Locating a crystal with a chosen electron affinity among single layers

This protocol describes a search through 12 single layers for an electron affinity of 4.98 eV, within 0.10 eV. The candidates are calculated one by one with VASP 6.6.1 at the r2SCAN level. The crystal structures had been relaxed with PBE+D3(BJ) before these calculations.

The following table gives, for each candidate, the band gap as found in earlier calculations.

| candidate | band gap (eV) |
|---|---|
| Mg2H2O3 | 3.42 |
| Sb2Te3 | 0.96 |
| HfSe2 | 0.85 |
| GeS2 | 1.87 |
| Hf3Se2S4 | 1.16 |
| WMoO4 | 1.25 |
| MgAl2H8 | 5.39 |
| CdMoTeO6 | 3.55 |
| MgGeBr6 | 1.87 |
| SbBr3 | 2.77 |
| Y2Se3 | 2.41 |
| VClO | 0.17 |

The choice is guided by earlier results for single layers. In those, crystals with a larger band gap mostly show a smaller electron affinity.

1. We begin with Y2Se3. Result: 4.66 eV.
2. We are below the target and go to a smaller band gap: the calculation for GeS2, with a band gap of 1.87 eV, yields 4.01 eV.
3. Contrary to the rule of thumb, GeS2 took us further from the target. The band gap evidently does not decide everything, and the search goes on. Since we are below the target, we move to a smaller band gap. HfSe2, at 0.85 eV, gives 4.96 eV.

That meets the target of 4.98 eV, so the search stops with this crystal.